Finding the biaxial strain in the (001) plane that gives ScN (rock salt) the wanted band gap

At which biaxial strain in the (001) plane does ScN (rock salt) have a band gap of 0.289 eV? We accept a deviation of 0.010 eV. The calculations use r2SCAN in GPAW 26.7.0. Only the settings -3.6, -2.4, -1.2 and 0 % can be used for the runs.

Run 1 is at 0 %. We get 0.350 eV. The result of the first run, at an end setting, is too high. This leaves settings on one side only. So -1.2 % is the next choice. It gives 0.283 eV. We are close enough to 0.289 eV now, so we stop. In total we made two runs. An interpolation between the runs puts exactly 0.289 eV at about -1.09 %.